## Minimum direct gap among crystals that contain germanium

Among 13 crystals that contain germanium, one with a minimum direct gap of 0.618 eV, within 0.100 eV, was sought. Candidates were calculated one after another with HSE06@PBE, using GPAW. Structural relaxation had been done beforehand with PBEsol.

For all candidates, the mean atomic mass was known beforehand:

```
candidate,mean atomic mass (u)
HfSi3Ge2N8 (Cm),37.1
MgZnGe2O4 (P3m1),37.4
SiGe3Sn2N8 (Cm),42.5
Zn2SiGeN4 (P2_1),35.9
Si3GeC2 (C222_1),30.2
Ge5SnN8 (Pm),42.4
Hf3Ge3N8 (R3),61.8
MgGeO2 (R-3m),32.2
Ge2CO6 (C222),28.1
Ge3SnTe2Se2 (Cm),93.7
Si3GeSn2 (Imm2),65.7
Ge3P4 (P31c),48.8
SiGe2SnO8 (Immm),35.0
```

Among crystals that contain germanium, a higher mean atomic mass had mostly gone with a smaller minimum direct gap in earlier results. The choice was guided by this.

The first candidate was Ge5SnN8, whose minimum direct gap came out as 2.850 eV. The value lay above the target, so Hf3Ge3N8, with a higher mean atomic mass (61.8 u), followed. It gave 2.486 eV. A candidate with a higher mean atomic mass was needed because the result was too high. Ge3SnTe2Se2, with 93.7 u, gave 0.577 eV. This crystal matched the target of 0.618 eV, and the search was ended after three runs.